At which biaxial strain in the (0001) plane does the density of Ti4ZnPbN2 (P-6m2) reach 7.530 g/cm³, within 0.010 g/cm³? Calculations with LDA in CP2K answer this. Runs could be performed at -0.8, 0, +0.8 and +1.6 % and at no other settings.

The first run, at 0 %, gives 7.678 g/cm³. Here the value was too high, and stretching a crystal usually lowers its density. The next setting chosen on that basis was +1.6 %, giving 7.526 g/cm³. Since this is within the tolerance of the target value, the search was complete after two runs. Interpolating between the runs places the exact value of 7.530 g/cm³ at about +1.558 %.